Here I determine the pressure at which CeRuPO (P4/nmm) reaches a lattice parameter a of 3.947 Å, within 0.005 Å, by calculation with PBEsol in GPAW. Runs are only possible at 0, 5, 10, 15 and 20 GPa.

I start at 0 GPa, which gives 3.975 Å.

The result is too high. I know that pressure usually shortens the lattice parameters, so the next setting is 10 GPa. It gives 3.922 Å.

A linear estimate from the last two runs puts the target at about 5.3 GPa. I use the nearest setting, 5 GPa, and obtain 3.946 Å.

I am now within the tolerance of the target and stop after three runs.